The aim is to identify, among 12 crystals with the Heusler structure, one with a minimum optical phonon frequency of 124.2 cm⁻¹ within 3.0 cm⁻¹, and to this end the candidates are calculated one at a time with PET-OMAD-S in UPET. The search can draw on the mean atomic mass, known for every candidate and set out in the table below.

```
candidate  mean atomic mass (u)
MgScAu2                   115.8
TaGaNi2                    92.0
TiAlAu2                   117.2
ZrInAu2                   150.0
LiHfPd2                    99.6
LiPd2Ge                    73.1
TiNbRu2                    85.7
TiInAu2                   139.2
YInPd2                    104.1
YInCu2                     82.7
YPt2Sn                    149.4
LiPd2Sn                    84.6
```

Among crystals with the Heusler structure, a higher mean atomic mass has mostly gone together with a lower minimum optical phonon frequency in earlier results, which provides a guide for the search.

Starting with YPt2Sn, the calculation gives a minimum optical phonon frequency of 35.7 cm⁻¹. With the value too low, the next choice is TiNbRu2, which has a lower mean atomic mass of 85.7 u and gives 180.2 cm⁻¹. A linear estimate from the two latest results gives a mean atomic mass of about 110.4 u for the target, and MgScAu2, which at 115.8 u comes nearest among the remaining crystals, gives 63.8 cm⁻¹. A linear estimate based on the last two results suggests a mean atomic mass of about 100.2 u. Of the remaining crystals, LiHfPd2 (99.6 u) lies nearest to this, and its result is 122.3 cm⁻¹. This is accordingly the crystal that the search set out to find.